**Determination of the volume per atom at which Au (bcc) attains a specified pressure**

The question considered is which volume per atom brings the pressure of Au (bcc) to 1 GPa, with a tolerance of 1 GPa. It is answered by BLYP calculations in VASP. The search is restricted to the computed settings, namely 17.204, 17.986, 19.55, 20.332 and 21.114 Å³.

The search begins at 21.114 Å³, where the result is -6 GPa. As a smaller volume means a higher pressure, and the value obtained so far was too low, the search continued with 19.55 Å³. The result was 0 GPa. The search therefore ends, having required two runs in total.